**Finding the share of Fe replaced by Mn at which Fe (fcc) reaches a set lattice parameter a**

For Fe (fcc), the lattice parameter a depends on the share of Fe replaced by Mn. Runs with PET-OMAD-S in UPET find the share of Fe replaced by Mn that gives 3.4157 Å, within 0.0030 Å. The available settings are 0, 25, 50, 75 and 100 %. No other setting can be run.

The first run, at 50 %, gives 3.4289 Å. The result lies above the target. A second run at 75 % is needed to find the direction. It gives 3.4451 Å.

Drawing a straight line through the last two results points to about 30 %. The next run is at 25 %, the nearest possible. It gives 3.4150 Å. This matches 3.4157 Å within the tolerance. The search stops after three runs.